## Selecting from sheets that contain tin by band gap

Among 8 sheets that contain tin, the search looks for a band gap of 1.087 eV, within 0.080 eV. Each candidate receives its own calculation with r2SCAN+D3(BJ) in the unnamed code. Earlier calculations provide the mean nearest-neighbour distance of every candidate. The table shows these values.

```
candidate,form,mean nearest-neighbour distance (Å)
CdSn5O6,single layer,2.157
MgSn5O6,2 layers,2.121
Sn4Se5S3,3 layers,2.634
MgSn2O3,single layer,2.093
Pt2Sn3S10,single layer,2.466
NbSnS4,2 layers,2.474
HfSn3S8,single layer,2.565
ZrSnTe4,single layer,2.915
```

The search relies on a trend from earlier results for sheets that contain tin: where the mean nearest-neighbour distance is larger, the band gap is mostly smaller.

CdSn5O6 comes first and gives 1.797 eV. The result exceeds the target. The search moves to a larger mean nearest-neighbour distance and takes Pt2Sn3S10 (2.466 Å), which gives 2.014 eV. With Pt2Sn3S10, the result drifts away from the target, so the rule based on the mean nearest-neighbour distance does not hold here. Since the value lies above the target, the search picks Sn4Se5S3, whose mean nearest-neighbour distance of 2.634 Å is larger. It gives 1.060 eV. This crystal is the one the search looks for, so the search stops here.